We search 9 crystals of space group P4/mmm that contain oxygen for one with a volume per atom of 13.7 Å³, within 0.3 Å³. One candidate at a time is calculated with MACE-MPA-0 in MACE 0.3.16. Below, the candidates are listed together with their mean atomic mass, which is known beforehand.

| candidate | mean atomic mass (u) |
|---|---|
| CsYHf2O6 | 67 |
| BaCaNb2O6 | 46 |
| LiZr2SbO6 | 41 |
| BaCa2PbO | 88 |
| Ba2YCu3O6 | 54 |
| Ba2CaSn3O9 | 54 |
| BaSrTi2O6 | 42 |
| PrBi2IO4 | 94 |
| Ba2CaTi3O9 | 40 |

The choice is guided by earlier results for crystals of space group P4/mmm that contain oxygen. In these, the crystals with a higher mean atomic mass mostly also have a larger volume per atom. The first candidate is Ba2CaTi3O9. Its volume per atom comes out as 12.7 Å³. The result is below the target. The next choice is a crystal with a higher mean atomic mass: BaCaNb2O6, at 46 u. It gives 13.7 Å³. The result lies within the tolerance around the target, which makes this crystal the answer to the search.